The search covers 8 sheets that contain tellurium, with a target density of states near the Fermi level of 0.93 states/eV per atom and a tolerance of 0.01 states/eV per atom. The density of states near the Fermi level of one candidate at a time is calculated with RPBE in VASP 6.6.1. Previously calculated values of mean nearest-neighbour distance are as follows.

```
candidate  mean nearest-neighbour distance (Å)
ReTeSe                                   2.605
SnTeS                                    2.852
NbSnTe4                                  2.865
ReTeS                                    2.524
NbTeS                                    2.614
SnTeSe                                   2.924
ReTe2                                    2.719
Nb2TeS3                                  2.550
```

Earlier results for sheets that contain tellurium show that a larger mean nearest-neighbour distance mostly comes with a lower density of states near the Fermi level. This trend guides the choice of candidates. The search starts with SnTeS, which gives 0.71 states/eV per atom. Too low. Moving to a smaller mean nearest-neighbour distance, the next candidate is ReTe2 (2.719 Å), with a result of 0.65 states/eV per atom. The result for ReTe2 moved away from the target, contrary to the working rule, so the mean nearest-neighbour distance does not determine the outcome alone. The search continues. With the result too low, the search turns to a smaller mean nearest-neighbour distance. ReTeS, with 2.524 Å, gives 0.93 states/eV per atom. This lies inside the tolerance, which identifies this crystal as the one sought.